The target is an effective hole mass of 1.506 mₑ, within 0.100 mₑ. The candidates are 17 crystals that contain aluminium. One candidate at a time is calculated with PBE+D3 in SIESTA. Each candidate has a band gap from earlier calculations. These values are collected in the table.

| candidate | band gap (eV) |
|---|---|
| Al3As2P (Cmc2_1) | 1.87 |
| AlP3O9 (Cc) | 5.67 |
| Al2SbAs (P3m1) | 0.58 |
| Al3InSb2As2 (Cmm2) | 0.56 |
| Al2GaInSiO8 (Cm) | 2.28 |
| Ga3AlN4 (Pm) | 2.34 |
| Al2BAsP2 (I-4m2) | 0.73 |
| Al3SbAsP (Imm2) | 1.17 |
| Al3InAs2P2 (R3m) | 1.46 |
| Al5SbAs4 (Cm) | 1.19 |
| AlInO3 (P6_3/mmc) | 2.09 |
| Al2InAsP2 (I-4m2) | 1.58 |
| AlGaInP3 (Cm) | 1.11 |
| LiAlO2 (R-3m) | 6.32 |
| Al3As2P (Imm2) | 1.47 |
| Al5As3P2 (R3m) | 1.41 |
| Al7InP8 (R3m) | 1.01 |

The choice of candidate follows a rule for crystals that contain aluminium. In earlier results, a larger band gap mostly came with a larger effective hole mass.

The search starts with Al2GaInSiO8. The result is 2.705 mₑ.

The target is lower. Hence Al2SbAs is tried, whose band gap is smaller at 0.58 eV. Its value is 0.235 mₑ.

If the last two results are joined by a straight line, the target corresponds to a band gap of roughly 1.45 eV. Among those not yet calculated, Al3InAs2P2 (1.46 eV) is nearest, and the result is 0.262 mₑ.

The target is higher. Hence Al3As2P (Cmc2_1) is tried, whose band gap is larger at 1.87 eV. Its value is 0.337 mₑ.

This is below the target. The next candidate should have a larger band gap. The choice is AlInO3 (2.09 eV), which gives 1.450 mₑ.

This is the crystal sought. The search stops after five runs.